**Search over strain along [001] under uniaxial stress for the volume per atom of BaSrTi2O6 (Fm-3m)**

Goal: find the strain along [001] under uniaxial stress at which BaSrTi2O6 (Fm-3m) has a volume per atom of 12.360 Å³, within 0.005 Å³. We use rigid-ion Morse calculations in LAMMPS. Values are available at -3, -2, -1 and 0 %. Other settings have no entries.

The search begins at -1 %, with a result of 12.426 Å³. So far the result is too high. We know that stretching a crystal usually gives it more volume. This points to -2 %, which gives 12.392 Å³.

By a straight line through the last two points, the target lies at about -2.9 %. Nearest setting: -3 %. Result: 12.360 Å³. This is within the tolerance. The search ends here.